Question: which biaxial strain in the (0001) plane brings the minimum direct gap of WMo3Te7Se (P3m1) to 0.621 eV, within 0.010 eV? We use rev-vdW-DF2 calculations in CP2K 2026.2 to find out. We did not relax the structures with the same method. The relaxation was done before, with r2SCAN+rVV10. Only the settings -1.5, -0.75, 0, +0.75 and +1.5 % can be used for the runs.

Run 1 is at 0 %. We get 0.547 eV. The result is below the target. To find the direction, we run at +1.5 %. This gives 0.421 eV.

From the last two runs, a straight line points to about -0.88 %. We use -0.75 %, the nearest available setting. The result is 0.621 eV. We are close enough to 0.621 eV now, so we stop. In total we made three runs.